The search looks for the pressure that brings the mean nearest-neighbour distance of CaZrO3 (cubic perovskite) to 2.2254 Å within 0.0010 Å, using optB88-vdW calculations in VASP. Each run must use one of the following settings: 0, 1.5, 3 and 6 GPa.

A first run at 0 GPa yields 2.2327 Å. So far the value is too high. Given that pressure usually brings the atoms closer together, 3 GPa is run next and produces 2.2195 Å. A straight line through the last two runs reaches the target at about 1.7 GPa. The nearest available setting, 1.5 GPa, gives 2.2260 Å. That is close enough to 2.2254 Å, and no further runs are made.